Out of 13 crystals of four elements, we want the one with a maximum zone-centre phonon frequency without LO shift of 739 cm⁻¹, within 20 cm⁻¹. Candidates are calculated in turn with MACE-MPA-0, using MACE. Earlier calculations give the mean nearest-neighbour distance of each candidate. The table below lists them.

<table>
<tr><th>candidate</th><th>structure</th><th>mean nearest-neighbour distance (Å)</th></tr>
<tr><td>Zn2AgBO4</td><td>I-42m</td><td>1.74</td></tr>
<tr><td>FeCo3Cu3W</td><td>P-4m2</td><td>2.53</td></tr>
<tr><td>Co2Pt5IrSi8</td><td>Cm</td><td>2.36</td></tr>
<tr><td>HfTi2TaSi4</td><td>Pmm2</td><td>2.59</td></tr>
<tr><td>ScTi2AuO6</td><td>I-42m</td><td>2.06</td></tr>
<tr><td>LuMgNO</td><td>P4/mmm</td><td>2.22</td></tr>
<tr><td>Sr2NbSnO6</td><td>I4/m</td><td>2.18</td></tr>
<tr><td>SrCaPb2S6</td><td>I-42m</td><td>2.58</td></tr>
<tr><td>In4Ni3Cu3Ag2</td><td>P3m1</td><td>2.62</td></tr>
<tr><td>ZrNbPb2O6</td><td>Fm-3m</td><td>2.22</td></tr>
<tr><td>TiTa2Co8W</td><td>P3m1</td><td>2.48</td></tr>
<tr><td>LiAgGeO3</td><td>Pmm2</td><td>1.87</td></tr>
<tr><td>BaAl2SnO6</td><td>P4/mmm</td><td>2.05</td></tr>
</table>

In earlier results for crystals of four elements, the maximum zone-centre phonon frequency without LO shift was mostly lower where the mean nearest-neighbour distance was larger. This tells us which candidate to try next.

First up is LiAgGeO3, which gives 805 cm⁻¹. Too high, which points to a larger mean nearest-neighbour distance. BaAl2SnO6, at 2.05 Å, gives 742 cm⁻¹. BaAl2SnO6 gives 742 cm⁻¹, close enough to 739 cm⁻¹, and we stop after two runs.